Nb (bcc): choosing the biaxial strain in the (001) plane to reach a target density

This section describes a search: at which biaxial strain in the (001) plane does the density of Nb (bcc) come to 8.732 g/cm³, within 0.020 g/cm³? The calculations were done with EAM, using LAMMPS 22 Jul 2025. For this question the available settings are -3, -1.5, 0, +1.5 and +3 %. Intermediate values cannot be run.

The first run, at 0 %, gives 8.524 g/cm³.
The result so far is too low, and stretching a crystal usually lowers its density. On that basis the search continues with -1.5 %, which returns 8.638 g/cm³.
A straight line through the last two runs reaches the target at about -2.7 %. The nearest available setting is -3 %, which gives 8.732 g/cm³.
Since this is within the tolerance, we stop here.